Goal: find the strain along [010] under uniaxial stress that brings the volume per atom of NiCu2Sn (Amm2) to 13.192 Å³ within 0.010 Å³, using PBEsol calculations in VASP 6.6.1. The settings open to me are -2.4, -1.2, 0, +1.2 and +2.4 %. Nothing in between can be run.

At +1.2 % the result is 13.345 Å³. The value so far is too high. Since stretching a crystal usually gives it more volume, I moved to 0 %, which gave 13.299 Å³. The straight line through the last two results meets the target at about -2.8 %. At -2.4 %, the closest setting, the result is 13.194 Å³. That meets the target within tolerance. I ended the search after three runs.